Matching a desired density within a set of crystals that contain sulfur

We look for a crystal among 9 crystals that contain sulfur whose density is 4.974 g/cm³, to within 0.100 g/cm³. Each candidate is calculated in turn with PBEsol, using VASP.

For all candidates, the mean atomic mass is known in advance. The values are as follows.

```
candidate   structure  mean atomic mass (u)
Li2InBiS4        C2/m                    58
GaInTeS        Pmn2_1                    86
Mg5Cd3S8         Cmm2                    45
Cd2TeS          I-42d                    96
Li2TaNbS6        P4/m                    48
MgCd4Se4S        Imm2                    82
K2CdSiS4        I-42m                    43
Be3Hg2SeS4        R3m                    64
MgZn3SeS3        P3m1                    49
```

For crystals that contain sulfur, previous results indicate that the density is mostly higher where the mean atomic mass is higher. This trend is used to choose candidates.

A first calculation, for Be3Hg2SeS4, yields 5.644 g/cm³. To bring the value down, we go to a lower mean atomic mass. The candidate MgZn3SeS3, at 49 u, gives 3.939 g/cm³. Following a straight line through the last two results, the target should lie near a mean atomic mass of 58 u. The closest remaining candidate, Li2InBiS4 at 58 u, gives 4.950 g/cm³. This crystal is the one sought, and the search ends with three runs in total.